Calculations with optB88-vdW in SIESTA were used to find at which pressure the volume per atom of ZnPb2F6 (I4/mmm) came to 13.755 Å³, within 0.060 Å³. The available settings were limited to 0, 2.5, 5 and 7.5 GPa, and no runs were made at other values.

The first run, at 0 GPa, gave 14.165 Å³.

The result up to this point was too high. Because pressure lowers the volume per atom, the setting was changed to 2.5 GPa. This gave 13.730 Å³.

This lay within the tolerance, and no further settings were tried.

An interpolation between the runs gave about 2.36 GPa as the setting for exactly 13.755 Å³.